We search 12 crystals that contain tin for a formation energy of -0.264 eV/atom, within 0.050 eV/atom. Each candidate is calculated in turn with rVV10 in the unnamed code. The table below gives the mean nearest-neighbour distance of every candidate. These values come from earlier calculations.

```
candidate	mean nearest-neighbour distance (Å)
BaSrZrSnO6 (F-43m)	2.26
ReSn2S6 (P-3m1)	2.55
Sn4NClF4 (Cm)	2.20
Sn2AsBr (Amm2)	2.88
ZrMo2Sn2S10 (P-3m1)	2.54
Ge7SnO8 (Cm)	1.97
SnSe (Pnma)	2.81
CdSnTeSe2 (R3m)	2.88
TiSnPb2S6 (Pm)	2.49
ZrSnTe4 (C2/m)	2.98
ZnGeSn2O4 (Pm)	2.06
ZnHgSn2Se4 (P4/nmm)	2.74
```

Earlier work on crystals that contain tin shows a trend. A larger mean nearest-neighbour distance mostly comes with a higher formation energy. The next candidate is chosen with this in mind.

1. SnSe is calculated first. It gives -0.470 eV/atom.
2. This lies below the target. We therefore try Sn2AsBr, whose mean nearest-neighbour distance is larger, at 2.88 Å. Its result is -0.292 eV/atom.

This meets the target of -0.264 eV/atom, so the search ends here.